Target formation energy: a search across crystals that contain tin

To find which of 12 crystals that contain tin has a formation energy of −2.343 eV/atom within 0.100 eV/atom, I calculated the candidates one by one with PBE in the unnamed plane-wave code. The volume per atom of each candidate is known from earlier calculations and is listed below.

| candidate | volume per atom (Å³) |
|---|---|
| HfSnO4 (R-3m) | 11.2 |
| Si9Sn (R3m) | 21.8 |
| Si2GeSn3C6 (Cm) | 13.7 |
| Mg2SiSnO6 (R3) | 10.3 |
| MgCdSn2O6 (R3) | 12.6 |
| Sr2SnPbO6 (P4/mmm) | 14.8 |
| NiCu3Au2Sn2 (Pm) | 16.0 |
| CuPtSn2 (P-3m1) | 20.2 |
| Au4SnPbP4 (Amm2) | 21.4 |
| Si2Ge5Sn (P3m1) | 24.3 |
| GeSn14C (F-43m) | 32.9 |
| Ti3SnO8 (C222) | 12.4 |

Earlier results for crystals that contain tin show that those with a larger volume per atom mostly have a higher formation energy. I used this to guide the choice of the next candidate.

1. For the first candidate, Sr2SnPbO6, the calculation gives −1.845 eV/atom.
2. Since the result exceeds the target, the next candidate has a smaller volume per atom. I took MgCdSn2O6 (12.6 Å³) and obtained −1.723 eV/atom.
3. Against the rule of thumb, MgCdSn2O6 moved the result away from the target. The volume per atom evidently does not determine the outcome alone, and the search continued. To bring the result down, I turned to HfSnO4, which has a smaller volume per atom of 11.2 Å³. Its result is −2.358 eV/atom.

The search therefore ends here, with this crystal as the one sought.